### Finding the pressure at which YAlO3 (cubic perovskite) reaches a chosen volume per atom

The task is to find the pressure at which YAlO3 (cubic perovskite) has a volume per atom of 9.595 Å³, allowing a deviation of 0.030 Å³. To do so, we perform calculations with MACE-MPA-0+D3(BJ) in MACE 0.3.16. The calculations can be carried out only at the following settings: 0, 5, 10 and 15 GPa.

To begin with, we try 0 GPa, and the result is 10.008 Å³. The value so far is too high. We know that pressure lowers the volume per atom, so the next setting to try is 5 GPa. It gives 9.778 Å³. The last two runs define a straight line, which crosses the target at approximately 9.0 GPa. At the nearest available setting, 10 GPa, we obtain 9.579 Å³. The value agrees with the target of 9.595 Å³ within the tolerance, which concludes the search after three runs.

For reference, every run from the preceding steps is collected in the following table, in the order of execution.

| pressure (GPa) | volume per atom (Å³) |
|---|---|
| 0 | 10.008 |
| 5 | 9.778 |
| 10 | 9.579 |